Among 9 crystals of space group R-3c, which one reaches a formation energy of -1.551 eV/atom within 0.060 eV/atom? PBEsol calculations in Quantum ESPRESSO 7.5 test one candidate at a time.

Each candidate's volume per atom, as found in earlier calculations, appears in the table below.

| candidate | volume per atom (Å³) |
|---|---|
| AlInS3 | 19.04 |
| HfZnO3 | 11.72 |
| Cs6I4O | 48.07 |
| RhF3 | 11.69 |
| Na2Br3 | 27.90 |
| K2Br3 | 34.62 |
| Li2Br3 | 22.22 |
| LaAlO3 | 10.83 |
| CdTiO3 | 11.03 |

Among crystals of space group R-3c, a larger volume per atom has mostly gone with a higher formation energy in earlier results, and the search uses this as a guide.

1. The first candidate is CdTiO3, with a formation energy of -2.314 eV/atom.
2. This is too low, so the next candidate has a larger volume per atom: Li2Br3, at 22.22 Å³. It gives -1.207 eV/atom.
3. A straight line through the two latest results gives about 18.74 Å³ for the volume per atom. The nearest candidate left, AlInS3 at 19.04 Å³, gives -0.741 eV/atom.
4. Against the rule of thumb, AlInS3 moved the result away from the target. The volume per atom alone does not decide the outcome. Since the value lies above the target, RhF3 is chosen next for its smaller volume per atom of 11.69 Å³. It yields -1.559 eV/atom.

Its result meets the target of -1.551 eV/atom within the tolerance, and the search among the crystals ends.